## Selecting one of the crystals that contain sulfur by its maximum zone-centre phonon frequency without LO shift

The task is to find, among 15 crystals that contain sulfur, one with a maximum zone-centre phonon frequency without LO shift of 255.56 cm⁻¹ ± 9.00 cm⁻¹. Candidates are calculated one after another with LDA in CP2K.

For each candidate, the table lists the volume per atom obtained in earlier calculations.

\begin{tabular}{lrr}
\hline
candidate & structure & volume per atom (Å³) \\
\hline
Zn3CdS4 & P3m1 & 20.0 \\
ZrSnSe2S2 & Pm & 23.3 \\
In2GeTe3S & R3m & 26.4 \\
Hg4Se3S & Cm & 27.3 \\
Sn4Se3S5 & P3m1 & 22.8 \\
BiAsTe2S & R3m & 27.2 \\
TiMoS4 & P-6m2 & 17.2 \\
ZrSnSe2S2 & P2/m & 23.0 \\
Al4Se3S & P3m1 & 23.2 \\
CdPbSeS & Pmm2 & 30.3 \\
Bi2SbS3 & P3m1 & 25.1 \\
Sn6SeS5 & P-3m1 & 23.5 \\
Ge2SnS3 & Cm & 20.6 \\
MoSnS4 & P-6m2 & 18.8 \\
BiPTe2S & R3m & 26.0 \\
\hline
\end{tabular}

Among crystals that contain sulfur, a larger volume per atom has mostly gone together with a lower maximum zone-centre phonon frequency without LO shift in earlier results. The search uses this as a guide. The first run is for MoSnS4 and gives 432.68 cm⁻¹. The value is too high. We move to a larger volume per atom and take BiPTe2S (26.0 Å³), which gives 286.24 cm⁻¹. A linear estimate from the last two results places the target near a volume per atom of 27.5 Å³. The closest remaining candidate is Hg4Se3S, with 27.3 Å³, which yields 251.44 cm⁻¹. That is within the tolerance, so this is the crystal the search was meant to find.